The volume per atom of TiSi2O6 (C2) depends on the biaxial strain in the (100) plane. Target: 14.509 Å³, tolerance 0.040 Å³. Each run is an r2SCAN calculation in the unnamed code. The run grid is fixed at -1, 0, +1 and +2 %. Points between these settings cannot be run.

We begin at 0 % and get 14.291 Å³.
Current result: too low. From physics, stretching a crystal usually gives it more volume. So the search moves to +1 %. Result: 14.517 Å³.
The target was 14.509 Å³. This result is within the tolerance, so the search stops.